Screening crystals that contain copper for a target bulk modulus

Among 12 crystals that contain copper, one with a bulk modulus of 85 GPa within 5 GPa is sought. PET-OMat-S calculations in UPET, one candidate at a time.

Earlier calculations give the formation energy of each candidate:

| candidate | structure | formation energy (eV/atom) |
|---|---|---|
| SrTiCuH6 | F-43m | -0.06 |
| CdCuAgSiTe4 | I-4 | -0.18 |
| Co5CuSn2 | Pmm2 | 0.09 |
| Co6Cu5Ru3 | P3m1 | 0.14 |
| NiCuRu2 | R3m | 0.15 |
| Ni3CuSn2Bi | Cm | -0.03 |
| CeYZn2Cu2P4 | Pc | -0.77 |
| In3Ni2Cu2Sn | Pmm2 | -0.02 |
| Al3CuAs2Se2 | P-4m2 | -0.55 |
| MnCuSe2 | P3m1 | -0.29 |
| Co3Cu | P-3m1 | 0.03 |
| NiCu2Sn | Amm2 | -0.06 |

For crystals that contain copper, earlier results link a higher formation energy mostly to a higher bulk modulus. The choice of candidates follows this.

First candidate: Al3CuAs2Se2, 65 GPa. Since the result falls short, the next pick has a higher formation energy: MnCuSe2 at -0.29 eV/atom, yielding 59 GPa. For MnCuSe2 the value went the wrong way, so formation energy is not the only factor. Continuing. Since the target is undershot, the next candidate is CdCuAgSiTe4, whose formation energy is higher at -0.18 eV/atom, and it returns 42 GPa. Against the rule of thumb, the result for CdCuAgSiTe4 moved away from the target. Formation energy alone does not decide it. Search continues. Since the target is undershot, the next candidate is Co5CuSn2, whose formation energy is higher at 0.09 eV/atom, and it returns 141 GPa. Above the target, so a lower formation energy is tried next. SrTiCuH6, at -0.06 eV/atom, gives 55 GPa. The last two results, joined linearly, point to a formation energy of about -0.01 eV/atom. Of those left, In3Ni2Cu2Sn is closest (-0.02 eV/atom). Result 83 GPa. Match found after six runs: this crystal meets 85 GPa within tolerance.